The question was which of 14 crystals that contain molybdenum had a mean nearest-neighbour distance of 2.56 Å, within 0.03 Å. It was answered by r2SCAN+rVV10 calculations in VASP, one candidate after another. The mean atomic mass of every candidate was already known and is listed below.

| candidate | structure | mean atomic mass (u) |
|---|---|---|
| ReMoTe2S2 | P3m1 | 100.25 |
| MoPbO3 | cubic perovskite | 70.23 |
| NbMo3S8 | Imm2 | 53.10 |
| MoO3 | Cmcm | 35.99 |
| NiMo | P4/mmm | 77.32 |
| WMoSn2Se8 | Imm2 | 95.75 |
| PtMoTe2Se2 | Pm | 117.36 |
| AgPt2IrMo4 | Pmm2 | 134.26 |
| Mo2Te3Se | P3m1 | 108.95 |
| Mo2TeSeS2 | P3m1 | 77.10 |
| TiMo3 | Fm-3m | 83.93 |
| WMoO4 | P-6m2 | 57.30 |
| PtMoTe4 | C2/m | 133.57 |
| MoS2 | P6_3mc | 53.36 |

Among crystals that contain molybdenum, a higher mean atomic mass mostly went with a larger mean nearest-neighbour distance in earlier results, and the search made use of this.

1. The search began with MoS2, whose mean nearest-neighbour distance came out as 2.42 Å.
2. This was too low, so a crystal with a higher mean atomic mass came next: MoPbO3, with a mean atomic mass of 70.23 u. It gave 2.16 Å.
3. Contrary to the rule of thumb, MoPbO3 took the value further from the target. The mean atomic mass alone did not decide the outcome, and the search went on. Since the value was too low, PtMoTe2Se2 was calculated next, as its mean atomic mass of 117.36 u was higher. The result was 2.56 Å.

This crystal satisfied the target within the tolerance, and no further candidates were checked.